Sought is the one among 10 sheets that contain hydrogen whose ionisation energy equals 6.91 eV within 0.06 eV. Each candidate is calculated in turn with HSE06@PBE using GPAW. Geometries come from an earlier relaxation with r2SCAN+D3(BJ). Known values of band gap, from earlier calculations, are collected in the table below for all candidates.

| candidate | form | band gap (eV) |
|---|---|---|
| Mg2H2O3 | single layer | 4.25 |
| LiHO | 4 layers | 5.51 |
| SnH4N2F2 | 2 layers | 4.81 |
| CdH2O2 | 4 layers | 3.45 |
| ZnH2O2 | 2 layers | 4.22 |
| MgCdH4O4 | 2 layers | 4.10 |
| AlHO2 | single layer | 5.88 |
| SiH | 4 layers | 2.78 |
| CaH2O2 | single layer | 5.38 |
| ZnCdH4O4 | single layer | 3.97 |

Earlier results for sheets that contain hydrogen show that those with a larger band gap mostly also have a higher ionisation energy. This guides the choice of candidates.

Starting with LiHO, the calculation gives 6.34 eV. This is too low, so a crystal with a larger band gap comes next: AlHO2, whose band gap is 5.88 eV. It gives 6.93 eV. That is close enough to 6.91 eV, so the search stops after two runs.